Which of 10 crystals that contain antimony has a Young's modulus of 67.80 GPa, within 1.00 GPa? We calculate the Young's modulus one candidate at a time with PBEsol in the unnamed plane-wave code. Earlier calculations give the formation energy for each candidate, as the table lists.

\begin{tabular}{lrr}
\hline
candidate & structure & formation energy (eV/atom) \\
\hline
AlGa3InSb5 & R3m & -0.09 \\
La4Pt4BiSb3 & P-43m & -1.11 \\
In4Sb3As & P-43m & -0.09 \\
Al7Sb3As4 & R3m & -0.26 \\
Al4Bi3Sb & I4mm & 0.08 \\
Al7Sb6As & R3m & -0.15 \\
AlGa2InSb2AsP & Cm & -0.19 \\
In5Sb4As & R3m & -0.08 \\
Al3InSb3As & Pm & -0.14 \\
AlGa2In3Sb4P2 & C2 & -0.13 \\
\hline
\end{tabular}

For crystals that contain antimony, earlier results show that the Young's modulus mostly falls as the formation energy rises, with a higher formation energy giving a lower Young's modulus. This steers the search.

We start with AlGa2In3Sb4P2, which gives 71.56 GPa. The result is too high, so we move to a crystal with a higher formation energy: In5Sb4As, with -0.08 eV/atom. It gives 54.59 GPa. To bring the value up, we take AlGa3InSb5, a crystal with a lower formation energy of -0.09 eV/atom. The result is 67.89 GPa. This crystal meets the criterion, and the search closes.